Finding a crystal with a chosen estimated Vickers hardness among crystals that contain arsenic

The task is to find, among 11 crystals that contain arsenic, one whose estimated Vickers hardness is 5.6 GPa to within 0.1 GPa. Each candidate is calculated in turn with PBEsol in the unnamed plane-wave code. From earlier calculations we already know the formation energy of every candidate. These values are collected in the following table.

```json
[
  {"candidate": "Al7As6P (R3m)", "formation energy (eV/atom)": -0.454},
  {"candidate": "Ga7As6P (R3)", "formation energy (eV/atom)": -0.328},
  {"candidate": "AlGaIn3As5 (Cm)", "formation energy (eV/atom)": -0.257},
  {"candidate": "Al4As3P (P-43m)", "formation energy (eV/atom)": -0.468},
  {"candidate": "Ga5InAs6 (P3m1)", "formation energy (eV/atom)": -0.265},
  {"candidate": "GaIn3As3P (Amm2)", "formation energy (eV/atom)": -0.217},
  {"candidate": "AlGa5As3P3 (Cm)", "formation energy (eV/atom)": -0.371},
  {"candidate": "AlGa2AsP2 (C222_1)", "formation energy (eV/atom)": -0.421},
  {"candidate": "Al3In2As2P3 (R3m)", "formation energy (eV/atom)": -0.365},
  {"candidate": "Ga4In2Sb3As3 (P3m1)", "formation energy (eV/atom)": -0.166},
  {"candidate": "AlGaIn2Sb3As (Cm)", "formation energy (eV/atom)": -0.128}
]
```

Earlier results for crystals that contain arsenic suggest a trend: a higher formation energy usually comes with a lower estimated Vickers hardness. The choice of candidates follows this trend.

The first candidate is Ga7As6P, and its estimated Vickers hardness comes out as 6.7 GPa. Since we are above the target, we move to a higher formation energy. The candidate is GaIn3As3P (−0.217 eV/atom), and it gives 4.5 GPa. A straight line through the last two results puts the target at a formation energy of about −0.272 eV/atom. Of the candidates left, Ga5InAs6 comes nearest, with −0.265 eV/atom, and it gives 5.6 GPa. This result agrees with 5.6 GPa within the tolerance, and the search ends with this crystal after three runs.